## A search for a given maximum gap near the Fermi level among point defects in crystals that contain gallium

We search 10 point defects in crystals that contain gallium for a maximum gap near the Fermi level of 0.398 eV, within 0.030 eV, using PBE calculations in GPAW, one candidate after another.

Known from earlier calculations, the change in volume per atom of each candidate is given in the following table.

| candidate | crystal structure | defect | change in volume (%) |
|---|---|---|---|
| Al2GaInSb4 | P-4m2 | 12.5% Ge | -2.5 |
| Ga2CdSe4 | C2 | 10% Si, +1.5% biaxial strain in the (110) plane | 0.3 |
| GaAgSe2 | I-42d | S-doped, cell of 32 atoms | -0.9 |
| AlGaS3 | C2/m | 16.7% Ge | 0.8 |
| Ga2Se3 | Cc | 8.33% Si | 0.9 |
| Al3Ga2InAs6 | Cm | Si-doped, cell of 24 atoms | -0.2 |
| GaAs | zinc blende | Be-doped, cell of 32 atoms | -2.1 |
| Al4Ga3As7 | R3m | Sn-doped, cell of 42 atoms | 1.9 |
| AlGaSbAs | R3m | Ge-doped, +0.8% biaxial strain in the (0001) plane, cell of 28 atoms | 0.4 |
| AlGa2As3 | Imm2 | Ge-doped, cell of 30 atoms | 0.3 |

The choice is guided by earlier results for point defects in crystals that contain gallium, where a larger maximum gap near the Fermi level is mostly found together with a larger change in volume per atom.

1. The search begins with Ge-doped AlGa2As3, whose maximum gap near the Fermi level is 0.575 eV.
2. With the value above the target, Si-doped Al3Ga2InAs6 is chosen for its smaller change in volume per atom of -0.2 %. It yields 0.551 eV.
3. Too high. A smaller change in volume per atom is needed, so Be-doped GaAs (-2.1 %) is next, giving 0.387 eV.

Since the result lies within the tolerance, the search is over and this crystal is the one sought.